The question is at which biaxial strain in the (001) plane the density of AlP (zinc blende) reaches 2.260 g/cm³, within 0.004 g/cm³. We answer it with GFN1-xTB calculations in tblite. Only -2, -1, 0, +1 and +2 % are possible settings for a run here.

The first run, at 0 %, gives 2.239 g/cm³.

The value so far is too low. Since stretching a crystal usually lowers its density, the next setting to try is -2 %, and it gives 2.285 g/cm³.

Fit a straight line to the last two results and the target lands at roughly -0.9 %. At -1 %, the nearest setting, we get 2.261 g/cm³.

That is within the tolerance, so the search stops here.